This search goes through 9 phosphorus-doped crystals, calculating one substitution energy at a time with r2SCAN in the unnamed plane-wave code, until one comes within 0.200 eV of 5.121 eV. For each candidate we already have the change in volume per atom from previous calculations:

```
candidate   crystal structure                     defect  change in volume (%)
Zr2TaSiC4                P3m1  P-doped, cell of 32 atoms                  −0.1
CuInS2                  P-4m2  P-doped, cell of 32 atoms                   0.2
Hf3NbC4                  R-3m  P-doped, cell of 32 atoms                   2.6
BaRuO3               P6_3/mmc  P-doped, cell of 30 atoms                   4.3
AlAgO2                 Pna2_1  P-doped, cell of 32 atoms                   3.6
Ga2Ag2Te3S                 C2  P-doped, cell of 32 atoms                  −2.5
Ba3In2SeO5             P4/mmm  P-doped, cell of 44 atoms                   0.2
ZnGa2O4                spinel  P-doped, cell of 28 atoms                   5.0
ZnHgSeS                  Pmm2  P-doped, cell of 32 atoms                  −1.0
```

Earlier results for phosphorus-doped crystals show that those with a larger change in volume per atom mostly have a higher substitution energy. We use this to guide the choice of the next candidate. We begin with P-doped Ga2Ag2Te3S. Its substitution energy comes out as 1.014 eV. Since the result is below the target, we look for a larger change in volume per atom. P-doped AlAgO2, at 3.6 %, gives 5.027 eV. That is close enough to 5.121 eV, and the search among the crystals is complete.